## Tuning the transverse speed of sound of Mo (bcc) by share of Mo replaced by Nb

Question: at which share of Mo replaced by Nb does the transverse speed of sound of Mo (bcc) reach 1.76 km/s, within 0.08 km/s? Calculations with PET-OMAD-S in UPET are used to answer it. Runs are available only at 0, 25, 50, 75 and 100 %.

First, at 75 %: 1.99 km/s.

That is too high, and one run does not show which way to go. A second run at 100 % gives 1.59 km/s.

Since the results for 75 % and 100 % enclose the target of 1.76 km/s and both lie outside the tolerance, no available setting works. Of the two, 100 % is closer, giving 1.59 km/s. A straight line between them meets the target near 89 %.